### On the pressure required for a prescribed minimum direct gap of In2Ge2O7 (Fd-3m)

The aim is to identify the pressure for which In2Ge2O7 (Fd-3m) exhibits a minimum direct gap of 1.59 eV within 0.01 eV. The calculations employ PBEsol as implemented in SIESTA 5.4.2. The available runs are restricted to settings of 0, 2, 4 and 6 GPa.

An initial calculation at 0 GPa yields 1.34 eV. A result that is too low at the outermost setting leaves only one direction open. The subsequent run therefore used 4 GPa, for which the value was 1.51 eV.

A straight line through the last two runs reaches the target at approximately 5.9 GPa. The nearest available setting, 6 GPa, gives 1.59 eV. This value lies within the tolerance, and the search therefore ends after three runs.

For reference, the complete sequence of runs is given in the following table.

```
pressure (GPa)  minimum direct gap (eV)
0                                  1.34
4                                  1.51
6                                  1.59
```